## Tuning the mean nearest-neighbour distance of WN (P6_3mc) by strain along [0001] under uniaxial stress

This page records a search for the strain along [0001] under uniaxial stress that brings the mean nearest-neighbour distance of WN (P6_3mc) to 2.158 Å (tolerance 0.001 Å), using PBEsol as implemented in VASP 6.6.1. Calculations are available only at -1, 0, +1 and +2 %.

A first calculation at 0 % gives a value of 2.155 Å.

So far the value is too low. It is known that stretching a crystal usually moves its atoms apart. The search therefore continues with +1 %, and the result is 2.158 Å. As this lies within the tolerance around the target value, 2.158 Å, the search stops here after two runs.